Task: among 9 crystals that contain bismuth, find one with a transverse speed of sound of 3.441 km/s, within 0.050 km/s. Method: MACE-MPA-0. Program: MACE. One candidate per run. The candidates, with their known mean atomic mass:

```json
[
  {"candidate": "Al2GaBiO6", "structure": "R3", "mean atomic mass (u)": 42.87},
  {"candidate": "InBiSbAs", "structure": "R3m", "mean atomic mass (u)": 130.12},
  {"candidate": "CuBiTe2", "structure": "Pnma", "mean atomic mass (u)": 131.93},
  {"candidate": "In2CdGeBi4", "structure": "I-42m", "mean atomic mass (u)": 156.32},
  {"candidate": "In2Ag3BiO6", "structure": "C2/m", "mean atomic mass (u)": 71.52},
  {"candidate": "GaAg2BiO4", "structure": "P-3m1", "mean atomic mass (u)": 69.80},
  {"candidate": "InCo4Bi", "structure": "P-6m2", "mean atomic mass (u)": 93.26},
  {"candidate": "Na2NbBiO6", "structure": "R3", "mean atomic mass (u)": 44.39},
  {"candidate": "YBiO4", "structure": "I4_1/amd", "mean atomic mass (u)": 60.31}
]
```

The choice uses a trend seen before in crystals that contain bismuth. Crystals of this kind with a higher mean atomic mass mostly have a lower transverse speed of sound.

First candidate: InBiSbAs. Its transverse speed of sound comes out at 1.245 km/s. The last result is too low, so the search moves to a lower mean atomic mass. Al2GaBiO6 (42.87 u) gives 3.434 km/s. The result is within the tolerance. This crystal is the answer. The search took two runs.